## Target band gap in crystals of space group R3m that contain selenium: candidate search

Target: a band gap of 1.493 eV, within 0.060 eV, among 8 crystals of space group R3m that contain selenium. Candidates are calculated one at a time with LDA (VWN) in FLEUR. Structures: relaxed with PBE prior to these calculations.

Candidates, with mean atomic mass as already known:

| candidate | mean atomic mass (u) |
|---|---|
| BaMgTeSe | 92 |
| CaMgTeSe | 68 |
| CdHgSeS | 106 |
| SrMgTeSe | 80 |
| GeSnTeSe | 99 |
| Cd2TeSe | 108 |
| MgCdSe2 | 74 |
| CdPbSeS | 108 |

Among crystals of space group R3m that contain selenium, a higher mean atomic mass mostly goes with a smaller band gap, according to earlier results. The search uses this.

1. First candidate: SrMgTeSe. Its band gap is 1.589 eV.
2. Above target. GeSnTeSe, whose mean atomic mass is higher at 99 u, gives 0.399 eV.
3. That is too low. Next comes a crystal with a lower mean atomic mass: BaMgTeSe, at 92 u. It gives 1.528 eV.

This is the crystal that was sought. The search ends.